**Search among crystals of three elements for a given maximum zone-centre phonon frequency without LO shift**

Which of 11 crystals of three elements has a maximum zone-centre phonon frequency without LO shift of 203.1 cm⁻¹, within 10.0 cm⁻¹? Runs with PET-OMAD-S in UPET 0.3.1 test one candidate at a time. Each candidate's mean atomic mass is already available:

```
candidate	mean atomic mass (u)
HfFeSi (Pnma)	87.5
HfIrSb (half-Heusler)	164.2
NbAlO4 (C2/c)	30.6
TiSnN2 (R-3m)	48.6
SiSnAs2 (I-42d)	74.2
Hf3NbN4 (C2/m)	85.6
GaCuTe2 (I-42d)	97.1
AlCu2Ag (Pm)	65.5
HfTiN (Pmn2_1)	80.1
Ga4In3Sb7 (R3m)	105.4
LaScGe (I4/mmm)	85.5
```

Earlier data on crystals of three elements: mean atomic mass and maximum zone-centre phonon frequency without LO shift mostly move in opposite directions. So a higher mean atomic mass points to a lower maximum zone-centre phonon frequency without LO shift. This guides the selection.

1. The search starts with SiSnAs2. Result: 379.8 cm⁻¹.
2. The result is too high. Next is a crystal with a higher mean atomic mass: Ga4In3Sb7, with 105.4 u. It gives 209.8 cm⁻¹.

The result is within the tolerance. This crystal is the answer. The search took two runs.